The task is to pick, from 12 sheets that contain selenium, one with a minimum direct gap of 0.41 eV, allowing 0.06 eV either way. The minimum direct gap of each candidate is calculated with PBEsol+D3 in SIESTA 5.4.2, one at a time.

For each candidate, the mean nearest-neighbour distance is known from previous calculations. These values are collected here.

```
candidate                          form  mean nearest-neighbour distance (Å)
Ga2TeSe                    single layer                                 2.50
InSe                           3 layers                                 2.65
BiSbSe3                        2 layers                                 2.87
In2TeSe                        2 layers                                 2.74
Ga4SeS3                        2 layers                                 2.36
Bi2Se3                     single layer                                 2.90
ZnBi2Se4                   single layer                                 2.77
GaInSe2                    single layer                                 2.57
Al2SeS                     single layer                                 2.39
Ga2SeS     turned 180°, S over a hollow                                 2.40
GaSe                       single layer                                 2.45
ZnSnSe2                    single layer                                 2.56
```

Earlier results for sheets that contain selenium show that those with a larger mean nearest-neighbour distance mostly have a smaller minimum direct gap. We used this to guide our choice of candidates.

The calculation for ZnSnSe2, the first candidate, gives 1.37 eV.

That is too high. The next candidate should have a larger mean nearest-neighbour distance, so we choose BiSbSe3, with 2.87 Å, and obtain 0.42 eV.

The calculation for BiSbSe3 gives 0.42 eV, which meets the target. We needed two runs in all.